## Finding the biaxial strain in the (111) plane that gives CsPbCl3 (cubic perovskite) the wanted density

We want the biaxial strain in the (111) plane at which CsPbCl3 (cubic perovskite) has a density of 4.179 g/cm³, within 0.004 g/cm³. The calculations for this are done with PBEsol in Quantum ESPRESSO 7.5. For this question, the runs are limited to -1.6, -0.8, 0, +0.8 and +1.6 %. Other settings cannot be computed here.

The first run, at 0 %, gives 4.197 g/cm³.

Our result is too high, so we need to move the setting. We know that stretching a crystal usually lowers its density. That points us to +1.6 %, which gives 4.157 g/cm³.

With a straight line through the two latest results, we expect the target near +0.72 %. The nearest setting we have is +0.8 %, and there we get 4.178 g/cm³.

We have hit the target of 4.179 g/cm³ closely enough, so no more runs are needed. In total the search took three runs.